For YSc2AlN4 (Cm), we look for the biaxial strain in the (001) plane at which the density equals 4.64 g/cm³ within 0.01 g/cm³. Each run uses SevenNet-l3i5 in SevenNet. The setting must come from the list -1, 0, +1 and +2 %, as these are the only values at which a run is possible.

We begin at 0 % and obtain 4.59 g/cm³.

So far the value is too low. Given that stretching a crystal usually lowers its density, the search turns to -1 %, where the calculation yields 4.64 g/cm³.

This meets the target 4.64 g/cm³ within the tolerance and ends the search after two runs.